Target: a maximum atomic spin moment of 1.14 μB for Fe3NiB4 (Pmn2_1), give or take 0.01 μB. The setting to find is the biaxial strain in the (100) plane. Calculations are done with PBEsol in GPAW 26.7.0. The available settings are 0, +0.75, +1.5 and +2.25 %. There are no runs at any other setting.

We start at +0.75 %. That gives 1.18 μB.

0 % next, since the result is too high and a single run shows no direction. It gives 1.14 μB. That is close enough to 1.14 μB, within the tolerance, so the search ends after two runs.